The target is a minimum direct gap of 4.874 eV, within 0.200 eV. The candidates are 10 crystals that contain magnesium. Each is calculated in turn with TPSS in Quantum ESPRESSO 7.5. A separate relaxation with PBEsol gave the crystal structures.

For every candidate, the mean atomic mass is already known. It is listed below.

```
candidate             mean atomic mass (u)
MgO (rock salt)                       20.2
MgZnO2 (P3m1)                         30.4
SrMg2N2 (P4mm)                        32.8
MgCd3S4 (Cmmm)                        61.2
MgZn4CdO6 (P3m1)                      41.2
LiMgP (half-Heusler)                  20.7
MgHF (half-Heusler)                   14.8
MgCdS2 (P-4m2)                        50.2
MgZn6HgS8 (P3m1)                      54.6
MgO (zinc blende)                     20.2
```

The choice rests on earlier results for crystals that contain magnesium. There, a higher mean atomic mass mostly comes with a smaller minimum direct gap.

The first candidate is MgCdS2. Its minimum direct gap comes out as 2.339 eV. This is too low. So a crystal with a lower mean atomic mass comes next. That is LiMgP, with a mean atomic mass of 20.7 u. It gives 2.694 eV. The value is too low. We choose MgHF, whose mean atomic mass is lower, at 14.8 u. It returns 4.831 eV. This matches the target of 4.874 eV. The crystal sought is found after three runs.